Take 10 crystals of the NiAs type. We look for a mean nearest-neighbour distance of 2.16 Å, with a tolerance of 0.03 Å. We calculate one crystal after another with LAK in VASP. For each candidate, the mean atomic mass is already known. Here it is:

\begin{tabular}{lr}
\hline
candidate & mean atomic mass (u) \\
\hline
ZrSe & 85.1 \\
ZrTe & 109.4 \\
SiSn & 73.4 \\
NiSb & 90.2 \\
PtB & 102.9 \\
GeSn & 95.7 \\
RhB & 56.9 \\
CoB & 34.9 \\
ZrS & 61.6 \\
AlAs & 51.0 \\
\hline
\end{tabular}

We can lean on earlier results for crystals of the NiAs type. In those, the mean nearest-neighbour distance is mostly larger where the mean atomic mass is higher. So we pick candidates with that in mind. We calculate NiSb first and get 2.64 Å. Above target. We go to RhB, with its lower mean atomic mass of 56.9 u, and get 2.16 Å. That result falls inside the tolerance. The search ends here with this crystal, after two runs.